The question here is which of 9 crystals that contain oxygen has a volume per atom of 20.37 Å³, within 0.30 Å³. We calculate the volume per atom for one candidate at a time, using PET-OMat-S in UPET 0.3.1.

The table below lists the mean atomic mass of each candidate, which is already known.

| candidate | structure | mean atomic mass (u) |
|---|---|---|
| Ta2NiSnO8 | C2/m | 56 |
| MgCdCu2O4 | R3m | 41 |
| RbLaO2 | R-3m | 64 |
| CaTiO3 | I4/mcm | 27 |
| SrEuTi2O6 | Fm-3m | 43 |
| HfSiGeO6 | P2 | 42 |
| Mg7CuO8 | P2/m | 23 |
| Al2NiCu3O6 | C2/m | 33 |
| GeSn3O8 | Pmmm | 46 |

Earlier results suggest a useful rule for crystals that contain oxygen: those with a higher mean atomic mass mostly have a larger volume per atom. The search followed this rule.

First we calculate Al2NiCu3O6 and obtain 10.52 Å³.

Since the value is too low, the next choice is RbLaO2, with a higher mean atomic mass of 64 u. Its result is 20.16 Å³.

This is the crystal we were looking for, so the search ends here.